A search among crystals of space group R3 that contain oxygen for a wanted band gap

Calculations with RPBE in VASP are used to search 10 crystals of space group R3 that contain oxygen. The target is a band gap of 3.35 eV, with a tolerance of 0.10 eV. One candidate is calculated at a time. A prior relaxation with PBE provided the crystal structures.

We already know the mean atomic mass of all candidates. It is listed below.

| candidate | mean atomic mass (u) |
|---|---|
| Zn4SiGeSn2O12 | 39.58 |
| TiIn3O6 | 48.83 |
| Ti3InO6 | 35.44 |
| NaLiNb2O6 | 31.17 |
| Mg2TiSiO6 | 22.06 |
| GaIn3O6 | 51.02 |
| KLiNb2O6 | 32.78 |
| Mg4Ti2SiGeO12 | 24.28 |
| AlGaIn2O6 | 42.23 |
| Mg2TiGeO6 | 26.51 |

We draw on earlier results for crystals of space group R3 that contain oxygen. In these, a higher mean atomic mass usually comes with a smaller band gap. The search is guided accordingly. First, KLiNb2O6 is calculated. Its band gap is 2.69 eV. The result lies below the target. We therefore turn to a crystal with a lower mean atomic mass: Mg2TiGeO6, at 26.51 u. Its value is 3.19 eV. The last two results define a straight line. It reaches the target at a mean atomic mass of about 24.50 u. Among those left, Mg4Ti2SiGeO12 is closest, at 24.28 u, and gives 3.27 eV. With this result the target is met. The search ends here.